At which biaxial strain in the (0001) plane does the in-plane stress of Ta5Al2C3 (R-3m) reach −7.5 GPa, within 1.0 GPa? I answer this with MACE-MPA-0 calculations in MACE. Available settings: -2, -1, +1 and +2 %. Calculations at other settings are not possible.

The first run, at +1 %, gives 4.4 GPa.

Result so far: too high. It is known that more stretching needs more tensile stress, which points to −1 %. That run gives −4.8 GPa.

A straight line through the last two runs reaches the target at about −1.6 %. The nearest available setting is −2 %, which gives −10.0 GPa.

The search ends without a match. Results for −2 % and −1 %, adjacent settings, fall on either side of −7.5 GPa, and both are outside the tolerance. −2 % comes closest at −10.0 GPa. Interpolating linearly between them, I estimate the target setting at about −1.5 %.